# How the pressure sets the density of states near the Fermi level of HgO2 (Pa-3)

The question here is at which pressure the density of states near the Fermi level of HgO2 (Pa-3) comes to 0.252 states/eV per atom, to within 0.004 states/eV per atom. Calculations with PBEsol in the unnamed plane-wave code are used to find it. Calculations can be run only at the settings 0, 5, 10 and 15 GPa.

We start with 0 GPa and obtain 0.316 states/eV per atom. Too high at the first, end-of-range setting. That leaves settings on one side only. The next, 5 GPa, gives 0.280 states/eV per atom. If we draw a straight line through the last two results, it meets the target near 8.9 GPa. We therefore run at 10 GPa, the closest available setting, and obtain 0.255 states/eV per atom. That lies close enough to the target of 0.252 states/eV per atom, and the search is complete after three runs.

Let us collect the runs from this section in one table, keeping the order in which they were done.

```
pressure (GPa),DOS within 0.4 eV of the Fermi level (states/eV per atom)
0,0.316
5,0.280
10,0.255
```